A target effective hole mass among crystals of four elements

The target is an effective hole mass of 0.44 mₑ with a tolerance of 0.03 mₑ, among 11 crystals of four elements. Calculations use LDA in PySCF 2.15.1, one candidate at a time. Structure relaxation had been done beforehand with PBEsol. From earlier calculations, the candidates have the following band gaps:

| candidate | structure | band gap (eV) |
|---|---|---|
| Al2B2AsP3 | Amm2 | 0.44 |
| Cs3BiSbBr9 | P3m1 | 2.06 |
| La2LuYO6 | P3m1 | 3.42 |
| Ca2AlSbO6 | Fm-3m | 2.39 |
| InTlAg2I4 | I422 | 0.69 |
| Al2InAsP2 | I-4m2 | 1.48 |
| Al2InAsP2 | P3m1 | 1.34 |
| TlPbI2Br | P4/mmm | 0.86 |
| Au6AsPS6 | R3 | 1.28 |
| Al2GaInN4 | P-42m | 1.98 |
| TlPbI2Br | P2_1/m | 1.52 |

Earlier results for crystals of four elements show that those with a larger band gap mostly have a larger effective hole mass. This guides the choice. The first calculation, for La2LuYO6, gives an effective hole mass of 3.57 mₑ. The value is too high. Moving to a smaller band gap, we take InTlAg2I4, whose band gap is 0.69 eV, and obtain 0.43 mₑ. This crystal is the match, and the search concludes.